The strain along [1-100] under uniaxial stress at which SiO2 (P3_221) attains a band gap of 6.502 eV, within 0.008 eV, is sought through calculations with r2SCAN+D3(BJ) in GPAW. Before these calculations, the structures were relaxed with PBEsol. The computed data cover only the settings -3, -1.5, 0, +1.5 and +3 %.

At 0 % the result is 6.548 eV. As the value is too high and the trend unknown, a second run at +3 % yields 6.439 eV.

A linear estimate places the target at about +1.3 %. The run at the nearest setting, +1.5 %, yields 6.502 eV. This is within the tolerance of the target, and the search ends.

The runs are tabulated below in order of execution.

```
strain (%)  band gap (eV)
0                   6.548
3                   6.439
1.5                 6.502
```